## Al4GaP5 (R3m): the volume per atom as a function of the biaxial strain in the (0001) plane

The task is to determine the biaxial strain in the (0001) plane that brings the volume per atom of Al4GaP5 (R3m) to 20.7 Å³ ± 0.1 Å³, by calculations with PBEsol in VASP. No setting other than 0, +1, +2 and +3 % is available for a run.

Run one is made at 0 % and gives 20.4 Å³. The value so far is too low. Since stretching a crystal usually gives it more volume, the next setting is +2 %. It gives 21.0 Å³. A linear estimate from the last two results puts the target near +1.0 %. The closest setting available, +1 %, gives 20.7 Å³. The target was 20.7 Å³. This result is within the tolerance, so no further run is needed.